At what strain along [001] under uniaxial stress does the volume per atom of MgMnTeSe (Cm) come to 21.854 Å³, within 0.020 Å³? To find out, calculations were run with PBEsol in VASP. Calculations are available only at the settings -1, 0, +1 and +2 %.

A first calculation at +2 % gives a value of 22.153 Å³. It is established that stretching a crystal usually gives it more volume. Since the value so far is too high, the search moved to 0 %, where the calculation gave 21.948 Å³. The last two results, joined by a straight line, point to about -0.9 %. Since the nearest available setting is -1 %, the next run is made there. It gives 21.847 Å³. The result falls within the tolerance, which ends the search after three runs.

For reference, the runs described above are given below in the order in which they were made.

| strain (%) | volume per atom (Å³) |
|---|---|
| 2 | 22.153 |
| 0 | 21.948 |
| -1 | 21.847 |